Choosing the biaxial strain in the (111) plane for a wanted Fermi velocity of HfN (rock salt)

Aim: find the biaxial strain in the (111) plane at which HfN (rock salt) has a Fermi velocity of 10.94 ×10⁵ m/s, within 0.02 ×10⁵ m/s, using PBE in CP2K. Runs are possible only at 0, +1.2, +2.4 and +3.6 %.

The search starts at +3.6 %, which gives 10.75 ×10⁵ m/s. The opening run took the outermost setting and fell short of the target. This leaves a single direction open. Moving to +1.2 % gives 10.94 ×10⁵ m/s. That is close enough to the target of 10.94 ×10⁵ m/s, and the search stops after two runs.